We look for a minimum direct gap of 2.90 eV, within 0.08 eV, among 10 crystals of three elements. Each candidate is calculated in turn with PBE0 in PySCF. All structures used here come from an earlier relaxation with PBE+D3(BJ).

For every candidate the mean atomic mass is known in advance. It is given in the table below.

| candidate | mean atomic mass (u) |
|---|---|
| HfSeS (P3m1) | 96.51 |
| MoSeS (P-3m1) | 68.99 |
| HfSnS4 (P3m1) | 70.91 |
| WTeS (R3m) | 114.50 |
| Al4Se3S (P3m1) | 47.11 |
| HfSnS4 (P-3m1) | 70.91 |
| SiSeS (P3m1) | 46.37 |
| W2Se3S (P3m1) | 106.11 |
| Cd2AsI (R3m) | 106.66 |
| VBiC2 (P6_3mc) | 70.99 |

To choose among the candidates, we use what earlier results show for crystals of three elements: a higher mean atomic mass mostly comes with a smaller minimum direct gap.

We start with Cd2AsI. Its minimum direct gap comes out as 1.08 eV.

That is below the target, so the next candidate has a lower mean atomic mass: Al4Se3S, at 47.11 u. It gives 3.80 eV.

A straight line through the last two results puts the target at a mean atomic mass of about 66.81 u. Of the crystals left, MoSeS comes nearest, at 68.99 u, and gives 2.89 eV.

So this crystal meets the target 2.90 eV, and no further candidates need to be checked.